# Finding the share of Sn replaced by Zr that gives SnO2 (C2/m) a target density

Here we search for the share of Sn replaced by Zr that brings the density of SnO2 (C2/m) to 4.62 g/cm³ within 0.06 g/cm³, using PBEsol in VASP. The available settings are 0, 25, 50, 75 and 100 %, and no others can be used for a run.

We start at 25 % and obtain 5.55 g/cm³. We are above the target and need a second point to find the direction. At 75 % the result is 4.93 g/cm³. Drawing a straight line through the last two points, we expect the target at about 100 %. At 100 %, the nearest setting we can use, the result is 4.63 g/cm³. This matches the target of 4.62 g/cm³ within the tolerance, so the search stops after three runs.